Screening films that contain tin for a chosen value of the electron affinity

Which of 14 films that contain tin has an electron affinity of 4.263 eV, within 0.060 eV, is settled here by calculating the candidates one after another with r2SCAN in VASP. From earlier calculations, the mean nearest-neighbour distance is available for every candidate. These values appear in the table that follows.

\begin{tabular}{lrrr}
\hline
candidate & crystal structure & film & mean nearest-neighbour distance (Å) \\
\hline
SnS2(110) & I-42d & 13.6 Å & 2.368 \\
Sn3TeSe2(11-20) & P-3m1 & 8.7 Å & 2.796 \\
Cs2SnBr6(111) & Fm-3m & 6.2 Å & 2.879 \\
Ge3Sn2Te4Se(11-20) & R3m & 4.3 Å & 2.753 \\
Cd2Sn3O8(100) & C2/m & 10.6 Å & 2.074 \\
GeSnSeS(11-20) & R3m & 4.0 Å & 2.540 \\
PtSnSe(001) & P2\_13 & 12.7 Å & 2.529 \\
Ge3Sn2C(11-20) & P3m1 & 3.9 Å & 2.226 \\
SnO2(001) & P4\_2/mnm & 4.8 Å & 1.968 \\
Sn3Te2Se(010) & C2/m & 13.1 Å & 2.889 \\
SnSiO4(010) & Cmmm & 16.1 Å & 1.841 \\
HfNiSn(110) & half-Heusler & 4.3 Å & 2.464 \\
Sn2SbBr(11-20) & P-6m2 & 4.3 Å & 2.912 \\
Cu2SnS3(010) & Cc & 11.6 Å & 2.291 \\
\hline
\end{tabular}

For films that contain tin, earlier results indicate that a larger mean nearest-neighbour distance usually comes with a smaller electron affinity. The search uses this as a guide.

1. Starting with Sn3TeSe2(11-20), the calculation gives 3.766 eV.
2. The result is too low, so the next candidate should have a smaller mean nearest-neighbour distance: HfNiSn(110), at 2.464 Å, which gives 3.779 eV.
3. Since the value is too low, a crystal with a smaller mean nearest-neighbour distance is chosen next. This is Cd2Sn3O8(100), with 2.074 Å, and it gives 4.303 eV.

Since the result is close enough to the target of 4.263 eV, this is the crystal sought, found after three runs.